The question is which biaxial strain in the (100) plane gives Ni3Pd (Cmmm) a mean nearest-neighbour distance of 2.56 Å, within 0.01 Å. It is answered by calculations with MACE-MPA-0, carried out in MACE. Calculations are available only at the following settings: -3.6, -2.4, -1.2 and 0 %.

Starting at 0 %, the result is 2.58 Å. Because stretching a crystal usually moves its atoms apart, a value that is too high points the search towards -2.4 %, where the result is 2.54 Å. A straight line through the last two runs reaches the target at about -1.2 %. The nearest available setting is -1.2 %, which gives 2.56 Å. This value is acceptable, being within the tolerance, and the search concludes with three runs in all.